Which biaxial strain in the (10-10) plane gives Zn2GeSnO6 (R3) a minimum direct gap of 1.26 eV, within 0.01 eV? We answer this with AM05 calculations in VASP. All structures here are relaxed beforehand with PBEsol. We restrict the search to -0.75, 0, +0.75 and +1.5 %, since these are the only settings at which a run is possible.

At 0 %, our first run yields 1.48 eV. The result is above the target. To find the direction, we run at +0.75 % as well, and obtain 1.37 eV.

A linear estimate from the last two runs points to about +1.50 %. We run at +1.5 %, the closest setting we have, and get 1.26 eV. The result matches 1.26 eV within the tolerance, which ends the search.